The interlayer binding energy of sheets that contain indium: locating a target value

Calculations with PBE+D3(BJ) in Quantum ESPRESSO are used to search 9 sheets that contain indium for one with an interlayer binding energy of 0.37 J/m², within 0.01 J/m². Only one candidate is calculated at a time.

The following values of the layer spacing are available from earlier calculations.

```
candidate                          form  layer spacing (Å)
In2SeS        parallel, S over a hollow             8.2002
GaInSeS          turned 180°, Se over S             8.7124
InTe            turned 180°, Te over Te             9.6444
GaInO2               parallel, O over O             7.4046
InSe            turned 180°, Se over Se             9.0924
InS        turned 180°, S over a hollow             8.0114
GaInSe2         turned 180°, Se over Se             8.8431
InPN2               parallel, N over In             7.1990
GaInS2           turned 180°, S over In             7.9489
```

Earlier results for sheets that contain indium show that those with a larger layer spacing mostly have a lower interlayer binding energy. This is used to guide the choice of the next candidate.

1. For GaInS2, taken first, the interlayer binding energy comes out as 0.28 J/m².
2. Since the result falls short of the target, the next candidate should have a smaller layer spacing. InPN2 is chosen (7.1990 Å), and 0.37 J/m² is obtained.

The crystal sought has thus been found, after two runs.